Finding a crystal of the desired effective hole mass among crystals that contain lead

Calculations with LDA in Quantum ESPRESSO 7.5 were made one candidate at a time to find which of 8 crystals that contain lead had an effective hole mass of 0.503 mₑ, with a tolerance of 0.070 mₑ. Relaxation of the crystal structures had been carried out earlier, with PBE.

Earlier calculations had already given the minimum direct gap for every candidate. These values are collected below.

```
candidate         minimum direct gap (eV)
Pb5Te2S3 (I-4m2)                     0.48
Si2GePbN4O2 (P1)                     1.56
Pb2SeS (Pmm2)                        0.35
CaPbF4 (R-3m)                        4.67
ZnPbTeSe (R3m)                       1.32
PbZrO3 (I4/mcm)                      2.23
PbZrO3 (Amm2)                        2.83
ScTaPb2O6 (Amm2)                     2.84
```

For crystals that contain lead, earlier work had found that the effective hole mass tended to be larger when the minimum direct gap was larger. This served as a guide in choosing candidates.

The search began with CaPbF4, which gave 4.533 mₑ.

Since the result was too high, the search moved to Pb5Te2S3, a crystal with a smaller minimum direct gap of 0.48 eV. Its value was 0.548 mₑ.

This crystal was therefore the one sought, and the search ended after two runs.